For CdCu2GeSe4 (I-42m) I look for the thickness of a film with (100) faces that brings the electron affinity to 4.828 eV within 0.020 eV. The runs are r2SCAN calculations done in VASP. The available settings are limited to 5.7, 8.6, 11.5 and 14.3 Å. No other settings can be run.

Beginning with 14.3 Å, I get 4.989 eV. The first run used a setting at one end of the available range, and its result was too high. Only the settings on one side of it are left, so I run 11.5 Å next. It gives 4.892 eV.

I keep going the same way, to 5.7 Å, since the last step did not go far enough. It yields 4.425 eV. With the target enclosed by the runs at 5.7 Å and 11.5 Å, I take 8.6 Å from the interval between them and obtain 4.839 eV. This meets the target of 4.828 eV within the tolerance, so no further run is needed.